# Progress on a search of crystals of four elements by formation energy

The question is which of 9 crystals of four elements has a formation energy of -0.392 eV/atom, within 0.070 eV/atom. We calculate the formation energy with PBE in Quantum ESPRESSO, one candidate at a time.

We start from the mean nearest-neighbour distance of each candidate, which earlier calculations provide:

| candidate | structure | mean nearest-neighbour distance (Å) |
|---|---|---|
| MgCu2Si2O6 | R-3 | 1.7300 |
| GeBi2Te2Se2 | Imm2 | 2.7872 |
| GeSnTeS | P4/mmm | 2.9464 |
| Ca2TiGeO6 | R3 | 1.9840 |
| ScGa2B3As6 | P3m1 | 2.2461 |
| Cd2CuAuPb2 | F222 | 2.9050 |
| NaLiMn2Se4 | Pm | 2.4679 |
| TiTaPtRu | Pmmm | 2.7474 |
| Li2IrOsO6 | R-3 | 1.9219 |

We let earlier results guide the search. For crystals of four elements, those with a larger mean nearest-neighbour distance have mostly shown a higher formation energy.

Our first calculation was for GeSnTeS. Its formation energy is -0.093 eV/atom. Too high. We therefore moved to a smaller mean nearest-neighbour distance and took TiTaPtRu, with 2.7474 Å. It yields -0.571 eV/atom. The last two results define a straight line that reaches the target at a mean nearest-neighbour distance of about 2.8219 Å. Among those left, GeBi2Te2Se2 is closest (2.7872 Å), and its result is -0.143 eV/atom. After three runs, we stop here without a suitable crystal. To meet the target of -0.392 eV/atom, the mean nearest-neighbour distance should lie between 2.7474 Å and 2.7872 Å, as both our results and the search rule indicate. No remaining candidate has mean nearest-neighbour distance in that interval. The closest we came was TiTaPtRu, with -0.571 eV/atom.